Here I look among 11 crystals of three elements for one with a density of 4.5 g/cm³ within 0.1 g/cm³, calculating each candidate in turn with r2SCAN+rVV10 in the unnamed code.

The table lists the mean atomic mass, which I already have for all candidates.

| candidate | structure | mean atomic mass (u) |
|---|---|---|
| TiCoSi | P-62m | 44.96 |
| Zn2TeSe | P3m1 | 84.33 |
| Mg3TeO6 | R-3 | 29.65 |
| BaNiS3 | P6_3/mmc | 58.44 |
| TiCoAs | half-Heusler | 60.57 |
| Cd2TeSe | R-3m | 107.85 |
| La3ScO6 | Cm | 55.77 |
| LiGaS2 | I-42d | 35.20 |
| SnSiO3 | P2/c | 38.96 |
| TaSi5C6 | P3m1 | 32.79 |
| AlBAs2 | P-3m1 | 46.91 |

I choose using a trend from earlier results for crystals of three elements: where the mean atomic mass is higher, the density is mostly higher as well.

First I calculate AlBAs2: 4.9 g/cm³. The value is too high, so the next candidate is SnSiO3, with a lower mean atomic mass of 38.96 u. It yields 4.9 g/cm³. To bring the value down I need a lower mean atomic mass, so I calculate Mg3TeO6 (29.65 u) and find 4.5 g/cm³. With this I have found the crystal for the target of 4.5 g/cm³ after three runs.